We look for the biaxial strain in the (0001) plane at which the maximum zone-centre phonon frequency without LO shift of NaNbSe2 (P6_3/mmc) reaches 303.68 cm⁻¹, within 1.00 cm⁻¹, using PBEsol in VASP. Any run has to use one of -2.4, -1.2, 0, +1.2 and +2.4 %.

At 0 %, the first result is 315.28 cm⁻¹.

The value is above the target. With only one point, the direction is unclear, so we try +1.2 % and get 309.74 cm⁻¹.

Next, a linear estimate: about +2.5 %. The nearest available setting is +2.4 %, and it gives 303.83 cm⁻¹.

The target of 303.68 cm⁻¹ is thus met within the tolerance after three runs.